It was to be determined which of 9 crystals of three elements has a minimum direct gap of 2.441 eV within 0.100 eV. Candidates were calculated one after the other using FLEUR MaX-R8.1 at the LDA level. The crystal structures had been relaxed beforehand with PBE. The table below gives the previously known mean atomic mass of each candidate.

| candidate | mean atomic mass (u) |
|---|---|
| KLuS2 (R-3m) | 70 |
| ZrTiO4 (Cmmm) | 34 |
| BaPI (Cc) | 98 |
| ZrHfO4 (Pmmn) | 56 |
| Ba2PbO4 (I4/mmm) | 78 |
| Pb2SeS (R3m) | 131 |
| ScInN2 (R-3m) | 47 |
| Rb2IBr (P4/mmm) | 94 |
| YAlO3 (R-3c) | 33 |

Earlier results for crystals of three elements show that those with a higher mean atomic mass mostly have a smaller minimum direct gap. This is used to guide the choice of candidates.

The first candidate was YAlO3, for which a minimum direct gap of 5.008 eV was obtained.

Since the last result was too high, a candidate with a higher mean atomic mass was taken. For BaPI (98 u), 0.272 eV was obtained.

A linear estimate from the last two results placed the target at a mean atomic mass of about 68 u. The nearest candidate left was KLuS2 (70 u), which gave 2.971 eV.

Drawing a straight line through the previous two results pointed to a mean atomic mass of about 75 u. Among those left, Ba2PbO4 (78 u) was closest. Its result was 1.567 eV.

The search was stopped after four runs. As follows from the results collected and the rule applied, the wanted crystal should have a mean atomic mass between 70 u and 78 u. No candidate in this interval remains to be tried. Of the values obtained, 2.971 eV for KLuS2 came closest to 2.441 eV.